Using MACE-MPA-0 in MACE 0.3.16, runs at several settings of share of Ga replaced by Si are made until the lattice parameter c of Ga3Sb2As (Cmc2_1) lies within 0.0020 Å of 6.9881 Å. Only the following settings are available: 0, 4.17, 8.33 and 16.67 %.

To begin, 8.33 % is tried, giving 6.9698 Å.

The result lies below the target. To find the direction, a second run is made at 0 %: 6.9883 Å. Since this lies within the tolerance of the target value, no further runs are needed.